The aim is to find the biaxial strain in the (0001) plane at which the volume per atom of ScGe2SbTe5 (P3m1) reaches 29.175 Å³, within 0.050 Å³. This is determined by a series of rev-vdW-DF2 calculations in VASP. Calculations are available only at the following settings: -1.5, -0.75, 0, +0.75 and +1.5 %.

The search begins at +1.5 %, where the result is 29.698 Å³.

So far the value is too high. It is known that stretching a crystal usually gives it more volume. The search therefore moves to 0 %, and the result is 29.180 Å³.

This agrees with the target of 29.175 Å³ within the tolerance, and the search ends after two runs.